We ask at which biaxial strain in the (0001) plane the volume per atom of La2SnPbO6 (R-3) reaches 15.664 Å³, within 0.030 Å³, and answer with LDA calculations in CP2K. Runs are available at -1, 0, +1 and +2 % and at no other setting.

The first run, at 0 %, gives 15.267 Å³.

With the value too low, the study turns to the side that the physics favours, because stretching a crystal usually gives it more volume. It runs +1 % and obtains 15.468 Å³.

A straight line through the last two runs reaches the target at about +2.0 %. The nearest available setting, +2 %, gives 15.685 Å³.

This is within the tolerance, so the search ends.